## Finding the pressure that gives Si7Ge3 (Imm2) a chosen minimum direct gap

For Si7Ge3 (Imm2), we look for the pressure that gives a minimum direct gap of 1.51 eV, to within 0.01 eV. Each run is a PBEsol0 calculation in the unnamed plane-wave code. We did not relax the structures with the same method: that step had already been done with PBEsol. Only the settings 0, 2, 4 and 6 GPa are open to calculation, and no values in between can be tried.

The search opens with a run at 0 GPa, which gives 1.58 eV. An extreme setting was used first, and it produced a value above what we want. The search can only go one way from there. The next run, with 4 GPa, gives 1.51 eV. The search is finished, since this value is close enough to 1.51 eV. It took two runs.